The search covers 8 crystals of space group Imm2 that contain nitrogen. For each candidate, SIESTA calculates the density of states near the Fermi level with LDA. The target is 0.097 states/eV per atom, with a tolerance of 0.010 states/eV per atom.

The following table lists the volume per atom of each candidate. These values come from earlier calculations.

```
candidate,volume per atom (Å³)
Ga2In3AsN4,15.50
GaIn2As2N,21.15
TiMo3N2,11.52
TiTaNbN3,9.98
Al3Ga2AsN4,12.49
ZrHf2Ti2N5,10.54
Ga3AsN2,14.23
TiVMoN3,9.10
```

For crystals of space group Imm2 that contain nitrogen, earlier results show a trend. Where the volume per atom is larger, the density of states near the Fermi level is mostly lower. The choice of candidates follows this trend.

TiMo3N2 is calculated first. It gives 0.363 states/eV per atom. The value is too high. Ga2In3AsN4 is calculated next, because its volume per atom of 15.50 Å³ is larger. The result is 0.152 states/eV per atom. The value exceeds the target. A crystal with a larger volume per atom is chosen next: GaIn2As2N, at 21.15 Å³. It gives 0.104 states/eV per atom. The target of 0.097 states/eV per atom is met by this crystal. The search stops after three runs.